## Value of the pressure for a chosen volume per atom in Au (fcc)

Which pressure gives Au (fcc) a volume per atom of 16.76 Å³, within 0.03 Å³? Runs with PBEsol in Quantum ESPRESSO 7.5 settle the question. Calculations are available only at the following settings: 0, 2, 4 and 8 GPa.

The first run, at 8 GPa, gives 16.27 Å³. Because pressure lowers the volume per atom and the value so far is too low, 2 GPa is the setting to try next. It gives 16.75 Å³. The value falls inside the tolerance around the target, 16.76 Å³, and the search ends.